Choice of thickness of a film with (110) faces for a target work function of Fe3Si (Fm-3m)

The aim is to find the thickness of a film with (110) faces at which the work function of Fe3Si (Fm-3m) reaches 4.706 eV, within 0.004 eV. Calculations with r2SCAN in the unnamed plane-wave code are used. Before the calculations, each structure was relaxed with PBE. Runs can be made at 4, 5.9, 7.9 and 9.9 Å and at no other settings.

The run at 7.9 Å comes first and gives 4.719 eV. This is too high, and one run does not show which way to go. A second run at 4 Å gives 4.593 eV. Between 4 Å and 7.9 Å the target is crossed, so 5.9 Å comes next and yields 4.708 eV. The result meets the target of 4.706 eV within tolerance, so the search stops here, after three runs.